The task is to find the share of Zn replaced by Cu at which Zn4SiSn3P8 (C2) has a density of 4.386 g/cm³. A result within 0.010 g/cm³ counts. We use r2SCAN in VASP 6.6.1. The available settings are 0, 25, 50, 75 and 100 %. No values in between can be computed here.

We begin with a run at 0 %. It returns 4.289 g/cm³. The first run sat at the edge of the available settings. Its result was too low, so every remaining candidate lies on one side. We try 50 % and get 4.432 g/cm³.

From a straight line through the last two results, we expect the target near 34 %. The nearest setting on offer is 25 %. There we get 4.361 g/cm³. The search ends without a match. Settings 25 % and 50 % are neighbours, and the target of 4.386 g/cm³ falls between their results. Neither result is close enough. The nearer one is 25 %, at 4.361 g/cm³. Drawing a straight line between them, we would expect the target at about 34 %.